**Search among crystals of space group Pmm2 that contain tin for a prescribed density**

Target: a density of 3.2 g/cm³ within 0.2 g/cm³, among 11 crystals of space group Pmm2 that contain tin. Each candidate was calculated individually with LDA using CP2K 2026.2. Each candidate is listed below with its mean atomic mass, which was available before the search.

```
candidate,mean atomic mass (u)
SnPbTeSe,133
Si2GeSn,62
GeSnTeSe,99
Si5Ge6Sn,58
SiGe2Sn,73
ZnCd2SnO4,59
ZrSnPb2O6,72
Si7Sn,39
Cu3Ag3Sn2,94
SiGeSn2,85
NiCu2Ag3Sn2,93
```

For crystals of space group Pmm2 that contain tin, earlier results indicate that the density tends to be higher when the mean atomic mass is higher. This was used to select the next candidate.

For NiCu2Ag3Sn2, the first candidate, the calculated density is 10.0 g/cm³. The value lies above the target. Si7Sn, whose mean atomic mass is lower at 39 u, was calculated next and gives 3.1 g/cm³. This crystal is the one sought, and the search ends after two runs.